# Selecting from crystals of space group C2/m by formation energy

We have 11 crystals of space group C2/m and want one with a formation energy of -0.352 eV/atom, within 0.060 eV/atom. The formation energy is calculated for one candidate at a time, with r2SCAN using the unnamed plane-wave code. The table below gives the known mean atomic mass of each candidate.

| candidate | mean atomic mass (u) |
|---|---|
| Pt5Si3Ge2 | 120.5 |
| Nb2Se5 | 83.0 |
| Hf2CN | 95.7 |
| TaW7 | 183.5 |
| ScCN | 23.7 |
| Co3IrSi8 | 49.5 |
| Ba2Ag2O3 | 76.9 |
| Nb2Mo3 | 94.7 |
| TaV2MoC4 | 53.4 |
| Mg2As2O7 | 28.2 |
| YIn4N5 | 61.8 |

Since earlier results for crystals of space group C2/m show that a higher mean atomic mass mostly goes with a higher formation energy, we can use the mean atomic mass to guide the choice. For the first candidate, TaW7, the formation energy is -0.057 eV/atom. This is above the target. A lower mean atomic mass should help. Pt5Si3Ge2 has a mean atomic mass of 120.5 u, and its result is -0.372 eV/atom. This crystal therefore meets the target, and the search stops after two runs.